We searched for the pressure that brought the density of WSi2 (I4/mmm) to 10.14 g/cm³, to within 0.02 g/cm³, using LDA calculations in the unnamed code. Only a fixed set of settings was available for the simulations: -2, 0, 0.9, 2.1, 4.5, 9, 15, 22.5 and 30 GPa.

Starting at 2.1 GPa, the calculation returned 10.20 g/cm³. The value so far was too high. Since pressure raises the density, the next run used 0 GPa, which gave 10.11 g/cm³. Drawing a straight line through the two latest results suggested about 0.70 GPa. The nearest setting, 0.9 GPa, gave 10.15 g/cm³. With that, the target of 10.14 g/cm³ was met, and the search stopped.